## Which share of S replaced by Se brings the lattice parameter c of MgZn2CdS4 (P3m1) to a set value?

Which share of S replaced by Se gives MgZn2CdS4 (P3m1) a lattice parameter c of 13.39 Å, to within 0.03 Å? Runs with PET-MAD-S 1.6 in UPET 0.3.1 settle the question. For this task, you pick your runs from 0, 33.3, 66.7, 91.7 and 100 % and from nothing else.

At 0 %, the first calculation yields 12.96 Å. The first value is too low, and the setting behind it already lies at the edge of the range. The remaining candidates all lie on one side, and 66.7 % comes next. It yields 13.39 Å. This lies within the tolerance, so the search stops.